Problem: find the pressure at which the lattice thermal conductivity at 300 K of ScInN2 (R-3m) reaches 17 W/(m K) within 1 W/(m K). The lattice thermal conductivity at 300 K is calculated with PBEsol in VASP. The set of permitted settings is restricted to 0, 2, 4 and 8 GPa.

A first calculation at 0 GPa returns 12 W/(m K). An extreme setting was used first and gave a value below the target. The search is thus confined to the settings on the opposite side, of which 4 GPa is taken next. It yields 14 W/(m K). A straight line through the last two runs reaches the target at about 10.0 GPa. The nearest available setting is 8 GPa, which gives 17 W/(m K). The deviation from 17 W/(m K) is within the tolerance. The search is complete after three runs.